**Search over biaxial strain in the (001) plane for the band gap of PtSn3Se8 (C2/m)**

Looking for the biaxial strain in the (001) plane that gives PtSn3Se8 (C2/m) a band gap of 0.293 eV (within 0.005 eV). Using LDA in FLEUR. Structures were relaxed beforehand with a different method, rev-vdW-DF2. The available settings are -1, -0.5, 0, +0.5 and +1 %. Nothing in between can be run.

Started at -1 %. Result: 0.261 eV. Too low at the first run, which sat at the edge of the settings. So we can only go one way. The next run uses -0.5 %. Result: 0.293 eV. Close enough to 0.293 eV. Search done after two runs.